# Finding a crystal with a chosen maximum zone-centre phonon frequency without LO shift among crystals of three elements

Which of 13 crystals of three elements has a maximum zone-centre phonon frequency without LO shift of 609.55 cm⁻¹, within 20.00 cm⁻¹? I calculate the maximum zone-centre phonon frequency without LO shift candidate by candidate with SevenNet-l3i5+D3(BJ) in SevenNet 0.13.0. Before starting, I collect the known mean nearest-neighbour distance of each candidate from earlier calculations in a table.

```
candidate  structure  mean nearest-neighbour distance (Å)
ZnSiN2           R3m                                 1.78
GaInSb2        P-4m2                                 2.70
ScTaCl8           P2                                 2.34
GaInSe2          R3m                                 2.56
LuTaO4         P-4m2                                 2.09
Sc4GeO8         C2/m                                 1.98
Sc3SbO6           R3                                 2.09
YInO3            R32                                 2.19
CaZrO3          P3m1                                 2.16
La2TeO2       I4/mmm                                 2.61
TiSiO4          Cmmm                                 1.83
Ga6TeSe5          Cm                                 2.48
As2Te2Se         R3m                                 2.77
```

Earlier results for crystals of three elements show that those with a larger mean nearest-neighbour distance mostly have a lower maximum zone-centre phonon frequency without LO shift. I use this to guide the choice of the next candidate.

1. Run 1: ZnSiN2, with a maximum zone-centre phonon frequency without LO shift of 1045.52 cm⁻¹.
2. Since the result exceeds the target, I choose ScTaCl8, with a larger mean nearest-neighbour distance of 2.34 Å. It yields 405.93 cm⁻¹.
3. Linear estimate from the last two results: the target at a mean nearest-neighbour distance near 2.16 Å. The closest remaining candidate is CaZrO3, with 2.16 Å, and it yields 624.59 cm⁻¹.

CaZrO3 meets the target of 609.55 cm⁻¹ with 624.59 cm⁻¹. The search took three runs.